This section searches for the biaxial strain in the (001) plane at which NbInO4 (Cmmm) has an effective hole mass of 1.92 mₑ, within 0.01 mₑ. The runs use PBEsol in ABINIT. At present, the runs are limited to -1, 0, +1 and +2 %.

At −1 %, the starting run gives 1.90 mₑ. With the first run at an extreme setting and a result below the target, there is no room to go further out. The search continues with +1 % and obtains 1.95 mₑ. A straight line through the last two runs reaches the target at about −0.2 %. The nearest available setting is 0 %, which gives 1.92 mₑ. Since this lies within the tolerance of the target, no further runs are needed.